We seek, among 15 crystals that contain arsenic, one with a minimum direct gap of 0.814 eV (tolerance 0.070 eV). Candidates are calculated one by one with r2SCAN+rVV10 in VASP 6.6.1. The geometries used here come from relaxations with PBE.

The table gives the known mean atomic mass of each candidate.

```
candidate           mean atomic mass (u)
GaIn2AsP2 (Cm)                      72.7
AlAsO4 (P3_221)                     27.7
TaAsO4 (Cmcm)                       53.3
AlGa2SbAs2 (Cm)                     73.0
In2AsP (R3m)                        83.9
GaIn2As2P (I-4m2)                   80.0
Tl6SbAsO6 (Cm)                     108.5
CaZn2As2 (P-3m1)                    64.1
NbAsO4 (Cmcm)                       38.6
Al5SbAs4 (R3m)                      55.6
AlGa3InAs5 (R3m)                    72.6
In2AsP (Pmn2_1)                     83.9
Al3SbAsP (Imm2)                     51.4
Al3GaSb2As2 (Fmm2)                  68.0
Al3InAs4 (Amm2)                     61.9
```

Among crystals that contain arsenic, a higher mean atomic mass has mostly gone with a smaller minimum direct gap in earlier results, and we use this to choose.

First, Al3SbAsP: 1.474 eV. The value is too high. Moving to a higher mean atomic mass, CaZn2As2 (64.1 u) gives 0.769 eV. This crystal therefore meets the requirement, which ends the search.